Screening crystals with the zinc-blende structure for a crystal with a given minimum direct gap

The aim is to find which of 8 crystals with the zinc-blende structure has a minimum direct gap of 0.4 eV within 0.1 eV. Calculations with revPBE in SIESTA 5.4.2 treat the candidates one after the other.

Earlier calculations provide the volume per atom of each candidate, listed in the following table.

```
candidate  volume per atom (Å³)
BP                         12.1
BeTe                       22.8
InP                        27.3
BeSe                       17.5
SiC                        10.7
AlP                        21.2
ZnO                        12.5
ZnSe                       25.0
```

The choice of candidates follows a trend seen in earlier results for crystals with the zinc-blende structure. In these, a larger volume per atom usually comes with a smaller minimum direct gap. For BeTe, the first candidate, the calculation gives 3.7 eV. The value exceeds the target. We therefore choose InP, whose volume per atom is larger at 27.3 Å³, and obtain 0.4 eV. This crystal is therefore the one we look for, and the search ends.